This section looks for one among 9 crystals of space group Cm with a minimum direct gap of 0.21 eV, within 0.05 eV. Candidates are calculated one at a time with LDA in GPAW 26.7.0. These calculations start from structures relaxed with r2SCAN+D3(BJ).

The following table gives the mean atomic mass of every candidate. This property is known in advance.

```
candidate   mean atomic mass (u)
In3Se2S                    89.08
WMo3Se2S6                  68.50
Bi2Sb4Te9                 136.89
W2MoSe2S4                  83.31
In6TeSe2S3                 89.22
Mg4I5Br3                   80.95
Sn2Se3S                    84.40
In6Se5S                    92.99
Ga6Se5S                    70.44
```

For crystals of space group Cm, a higher mean atomic mass mostly goes with a smaller minimum direct gap. The search uses this as a guide.

The first calculation is for WMo3Se2S6. Its minimum direct gap is 1.40 eV.

Since this is too high, In6TeSe2S3 is chosen next. Its mean atomic mass, 89.22 u, is higher. It gives 0.34 eV.

By a linear estimate, the target needs a mean atomic mass of about 91.76 u. Among the remaining crystals, In6Se5S is closest (92.99 u). It gives 0.23 eV.

The value is close enough to 0.21 eV. This crystal is therefore the answer.